**Screening crystals of two elements for a target volume per atom**

Using PBE in VASP, I calculate the volume per atom of 16 crystals of two elements one at a time until one reaches 30.5 Å³ within 0.8 Å³.

The candidates and their known mean atomic mass are as follows.

```
candidate     structure  mean atomic mass (u)
Na3Se2             R-3m                    45
Ti2Ga3             P4/m                    61
CdTe            WC type                   120
Ti2In      antifluorite                    70
MgB2               R-3m                    15
InSb               Pmmn                   118
Be3S5             I-4m2                    23
As5Te3            Pm-3m                    95
Mg2Be              Immm                    19
Mg7Te             Im-3m                    37
Cd2S        cubic Laves                    86
In3As              Cmmm                   105
RbBr                 P1                    83
AlO5               R-3m                    18
ZnS              P6/mmm                    49
Fe2Ru       cubic Laves                    71
```

I choose the next candidate using a trend seen earlier for crystals of two elements: where the mean atomic mass is higher, the volume per atom is mostly larger as well. The first candidate is Na3Se2, with a volume per atom of 25.3 Å³. The result is below the target. Next is Ti2In, with a higher mean atomic mass of 70 u, which gives 22.2 Å³. The result for Ti2In moved away from the target, against the rule of thumb, so the mean atomic mass is not all that counts. I continue the search. Since the result is below the target, a crystal with a higher mean atomic mass is chosen next. This is In3As, whose mean atomic mass is 105 u, and its result is 26.2 Å³. Below the target. A crystal with a higher mean atomic mass comes next, CdTe with 120 u, giving 30.1 Å³. The result lies within the tolerance, so this crystal is the one sought.